A crystal with a transverse speed of sound of 2.9 km/s (tolerance 0.1 km/s) is sought among 13 crystals that contain cadmium. Each candidate is calculated in turn, using MACE-MPA-0 in MACE 0.3.16. The mean nearest-neighbour distance of each candidate, taken from earlier calculations, is listed below.

| candidate | mean nearest-neighbour distance (Å) |
|---|---|
| Cd4Hg2Te5S (P3m1) | 2.80 |
| Mn2CdFe4Ge (R-3m) | 2.43 |
| Ba2CdO3 (Pnma) | 2.45 |
| MgZnCd2O4 (Cm) | 2.05 |
| AlGaCd3SnO8 (Cm) | 2.02 |
| Na2CdSiO4 (C222_1) | 1.89 |
| Mg3CdO4 (Amm2) | 2.01 |
| MgCdO2 (P-4m2) | 2.06 |
| MgZn2CdTe4 (P-4m2) | 2.74 |
| MgCd (R-3m) | 3.07 |
| CdGeO3 (R-3c) | 2.00 |
| MgZn3Cd2O6 (Cm) | 2.03 |
| GaIn3Cd2O8 (R-3m) | 2.13 |

For crystals that contain cadmium, a larger mean nearest-neighbour distance has mostly been found together with a lower transverse speed of sound in earlier results. The next candidate was selected on this basis.

First run, GaIn3Cd2O8: transverse speed of sound 2.7 km/s. The value falls short of the target. A smaller mean nearest-neighbour distance is chosen, that of CdGeO3 (2.00 Å), giving 3.3 km/s. From a straight line through the latest two points, a mean nearest-neighbour distance of about 2.09 Å is expected. MgCdO2 (2.06 Å) is calculated next: 2.5 km/s. This is too low, so a crystal with a smaller mean nearest-neighbour distance is taken next: AlGaCd3SnO8, with 2.02 Å. It gives 2.5 km/s. Since the result is too low, Mg3CdO4 follows, its mean nearest-neighbour distance being smaller at 2.01 Å. It gives 2.9 km/s. This matches the target within the tolerance, and the search ends with this crystal.